# Selecting from films with (001) faces by ionisation energy

The aim is to find, among 11 films with (001) faces, a crystal whose ionisation energy is within 0.20 eV of 4.53 eV. Each candidate is calculated in turn with SCAN in VASP. Structural relaxation was carried out beforehand with r2SCAN.

Previously calculated band gaps of the candidates are given in the table below.

| candidate | crystal structure | film | band gap (eV) |
|---|---|---|---|
| Al2Ge2O7(001) | C2/c | 13.7 Å | 4.0 |
| MgSe(001) | rock salt | 5.4 Å | 3.0 |
| NaReO4(001) | I4_1/a | 8.7 Å | 3.9 |
| BaO(001) | rock salt | 5.5 Å | 2.2 |
| Li2SO4(001) | P2_1/c | 7.9 Å | 6.5 |
| BaTeO3(001) | P2_1/m | 13.5 Å | 3.0 |
| NaSbO2(001) | C2/c | 8.7 Å | 2.2 |
| YbS(001) | rock salt | 11.3 Å | 2.4 |
| PbSe(001) | rock salt | 12.4 Å | 1.3 |
| ZrTiO4(001) | P2_1 | 15.3 Å | 2.8 |
| LiAgCl2(001) | – | 11 Å, Li at the surface | 2.5 |

The choice uses the trend found earlier for films with (001) faces: a larger band gap mostly comes with a higher ionisation energy.

For the first candidate, Al2Ge2O7(001), the ionisation energy is 8.23 eV. This is too high, so a crystal with a smaller band gap follows: PbSe(001) (1.3 eV), which gives 4.64 eV. This crystal matches the target of 4.53 eV within tolerance and is the one sought, found after two runs.